The task is to find the pressure that brings the volume per atom of ZrTe (Pnma) to 24.271 Å³, within 0.040 Å³, with r2SCAN calculations in VASP. Calculations are available only at 0, 1, 2 and 3 GPa.

The first run, at 0 GPa, gives 24.784 Å³. The result is too high, and because pressure lowers the volume per atom, the search moves to 2 GPa, where the value is 24.267 Å³. This is close enough to the target, and two runs suffice. By interpolation between the runs, the setting for exactly 24.271 Å³ is about 1.98 GPa.